Target: a volume per atom of 12.14 Å³ ± 0.01 Å³ for HfC (rock salt). The setting varied is strain along [001] under uniaxial stress, and each run is a PBEsol calculation in the unnamed plane-wave code. The available settings are limited to -3, -2, -1 and 0 %.

A first calculation at 0 % returns 12.22 Å³. The current value is too high, and stretching a crystal usually gives it more volume. The search therefore continued with −2 %, which produced 12.06 Å³. From a linear estimate the target should lie at roughly −1.0 %. The run is made at −1 %, the closest available setting, and returns 12.14 Å³. That lies close enough to 12.14 Å³, and the search stops after three runs.